Calculations with PBEsol in GPAW 26.7.0 serve to determine the biaxial strain in the (110) plane at which SiGeSn2O8 (I-4) reaches a band gap of 1.48 eV, within 0.01 eV. Calculations can be carried out only at the following settings: -0.8, 0, +0.8 and +1.6 %.

A first run at 0 % yields 1.61 eV. Since the value is too high and a single run gives no direction, a second run follows at +0.8 %, giving 1.54 eV. Drawing a straight line through the last two results points to about +1.49 %. At +1.6 %, the nearest setting available, the result is 1.48 eV. This meets the target of 1.48 eV within the tolerance, and no further runs are needed after three runs.

For reference, the complete set of runs is collected here in the order they were made.

```
strain (%)	band gap (eV)
0	1.61
0.8	1.54
1.6	1.48
```